Can one of 11 crystals that contain arsenic reach a density of 2.84 g/cm³? A match within 0.07 g/cm³ counts. We test candidates one after another with RPBE+D3, run in GPAW 26.7.0.

Here are the candidates with their mean atomic mass, which is already known.

| candidate | structure | mean atomic mass (u) |
|---|---|---|
| GaInAs2 | P-4m2 | 84 |
| Al2SbAs | P-4m2 | 63 |
| AlGa2BAs2N2 | P3m1 | 44 |
| B4AsN3 | P-6m2 | 20 |
| SnPbAsP | R3m | 108 |
| Ga3As2P | Imm2 | 65 |
| GaAs | wurtzite | 72 |
| AlAs | wurtzite | 51 |
| GaAlAs2 | P-4m2 | 62 |
| Ga4SbAs3 | P-43m | 78 |
| GaIn2As3 | P-3m1 | 87 |

A rule of thumb guides the next pick. In earlier results for crystals that contain arsenic, those with a higher mean atomic mass mostly have a higher density.

We start with GaIn2As3. The result is 6.55 g/cm³.

The result is above the target. We turn to a crystal with a lower mean atomic mass: B4AsN3, at 20 u. Its result is 2.84 g/cm³.

This is the crystal the search was looking for.